### Finding the biaxial strain in the (001) plane that gives Ag3Sn (Pmmn) a chosen volume per atom

This search uses HSE06 in the unnamed code to find the biaxial strain in the (001) plane at which Ag3Sn (Pmmn) reaches a volume per atom of 18.88 Å³ within 0.04 Å³. Keep in mind that the search is limited to the settings -2, -1, 0, +1 and +2 %, because runs can only be carried out at these.

We begin at 0 % and obtain 19.07 Å³.

The result so far is too high. Since stretching a crystal usually gives it more volume, the next setting should lie on the side that corrects this, so we ran −1 %, which gave 18.88 Å³.

That is close enough to the target of 18.88 Å³, and no further runs were needed. In total the search took two runs.